## Finding the pressure at which SiGe (P3m1) reaches a given minimum direct gap

Using PBE in GPAW, we search for the pressure at which the minimum direct gap of SiGe (P3m1) lies within 0.01 eV of 0.58 eV. In this exercise the calculations can be carried out only at the settings 0, 1, 2, 3 and 4 GPa, so the answer must be chosen from among these values.

A first calculation at 0 GPa yields 0.44 eV. With the first setting taken from one end of the range, the value it gives is too low, and so the search can only continue in one direction. Moving on to 2 GPa, we obtain 0.51 eV. A linear estimate from the last two points puts the target at roughly 4.0 GPa, so the next run is at 4 GPa, the nearest setting we can use. It yields 0.57 eV. At 4 GPa we obtain 0.57 eV, within the tolerance of the target, and the search is complete after three runs.